Calculations with PBEsol in VASP 6.6.1 determine the biaxial strain in the (001) plane at which the density of BPO4 (I-4) comes to 2.708 g/cm³, within 0.004 g/cm³. Runs are available only at 0, +0.75, +1.5 and +2.25 %.

The first run, at 0 %, gives 2.738 g/cm³. It is known that stretching a crystal usually lowers its density. The value so far being too high, +1.5 % was chosen next and gave 2.679 g/cm³.

A linear estimate from the last two results puts the target near +0.76 %. The closest setting is +0.75 %, which gives 2.708 g/cm³. The value is close enough to the target, so no further run is needed. The search took three runs.